Calculations with revTPSS in VASP, one candidate at a time, are to find which of 13 crystals of space group Cm has a band gap of 1.746 eV within 0.100 eV. The crystal structures had been relaxed beforehand with PBEsol.

The candidates and their known mean atomic mass are these:

| candidate | mean atomic mass (u) |
|---|---|
| AlGaInSbN2 | 60 |
| In2SiGeO7 | 40 |
| AlGaIn2As4 | 78 |
| In2AsN | 80 |
| AlGa4As2P3 | 55 |
| YSc2Al3N6 | 29 |
| AlIn3O6 | 47 |
| AlGa5P3N3 | 43 |
| TaNbP4 | 66 |
| Sc3AlO6 | 26 |
| VCrCN | 32 |
| Ta2NbWO6 | 73 |
| AlGaIn2O6 | 42 |

For crystals of space group Cm, earlier results show that a higher mean atomic mass mostly goes with a smaller band gap, and this guides the choice. The first candidate is AlGa5P3N3, with a band gap of 0.147 eV. This result is too low, so a crystal with a lower mean atomic mass is taken next: Sc3AlO6, with a mean atomic mass of 26 u. It gives 4.419 eV. A straight line through the two latest results suggests a mean atomic mass near 37 u. The remaining crystal closest to it is In2SiGeO7 (40 u), with a result of 2.634 eV. Too high. Moving to a higher mean atomic mass, the next candidate is AlGaIn2O6 (42 u), which gives 1.813 eV. The result meets the target of 1.746 eV within the tolerance, so this is the crystal sought.